We want a crystal with an effective electron mass of 0.826 mₑ, give or take 0.040 mₑ, from a set of 10 crystals of space group Pm that contain oxygen. Each candidate gets its own r2SCAN calculation in VASP.

Earlier calculations give the band gap for each candidate:

| candidate | band gap (eV) |
|---|---|
| LaLuY2O6 | 4.4 |
| ZrHfSi2O8 | 4.8 |
| MgCdSn2O4 | 0.8 |
| TaNbSb2O10 | 1.9 |
| BaCaZrHfO6 | 4.1 |
| YInO3 | 2.6 |
| HfTi2SiO8 | 2.2 |
| Ba2SrTi3O9 | 2.4 |
| Mg3ZnCd2O6 | 1.4 |
| MgZn6CdO8 | 1.2 |

We can use a trend seen before in crystals of space group Pm that contain oxygen: a larger band gap mostly comes with a larger effective electron mass. It points to the next candidate.

The first candidate is Mg3ZnCd2O6. Its effective electron mass comes out at 0.258 mₑ. That is below the target. A crystal with a larger band gap should help, so YInO3 (2.6 eV) is next, giving 0.353 mₑ. That is too low, so next is a crystal with a larger band gap. This is LaLuY2O6, at 4.4 eV, and it gives 1.191 mₑ. Since the result is too high, we turn to BaCaZrHfO6, which has a smaller band gap (4.1 eV). It gives 0.662 mₑ. The search stops here without a match. Going by the results so far and the rule behind the search, the crystal we want should have a band gap between 4.1 eV and 4.4 eV, but none of the untried candidates falls in that range. The closest result was for BaCaZrHfO6, at 0.662 mₑ.